I looked for a crystal among 15 crystals of two elements whose Young's modulus is 33.58 GPa to within 7.00 GPa, computing one at a time with PET-OMat-S in UPET.

Here are the candidates with their volume per atom, taken from earlier calculations:

| candidate | structure | volume per atom (Å³) |
|---|---|---|
| TiAl | P4/mmm | 16.23 |
| Li2Al | Cmcm | 16.31 |
| Pt3Sn | Cu3Au type | 16.72 |
| ScNi3 | Cu3Au type | 12.68 |
| InPt | CsCl type | 18.28 |
| NaBr | rock salt | 27.50 |
| TaN | P-62m | 11.56 |
| MnPd3 | Cu3Au type | 15.06 |
| SiGe | Pm | 21.95 |
| FeNi7 | C2/m | 10.86 |
| CaIr2 | cubic Laves | 18.12 |
| MnPd4 | I4/mmm | 15.11 |
| Al3Rh | R-3m | 15.44 |
| CoCu | Pmm2 | 11.34 |
| Al3Cu | P4/mmm | 14.87 |

For crystals of two elements, previous calculations show volume per atom and Young's modulus mostly moving in opposite directions: a larger volume per atom, a lower Young's modulus. The choice follows from that.

Starting with InPt: 74.41 GPa. Above the target. A larger volume per atom is tried with SiGe (21.95 Å³), which gives 126.22 GPa. The result of SiGe moved away from the target, so the volume per atom is only part of the picture. Since the value is too high, the next candidate is NaBr, whose volume per atom is larger (27.50 Å³). Result: 29.36 GPa. So this one matches 33.58 GPa, and the search ends here.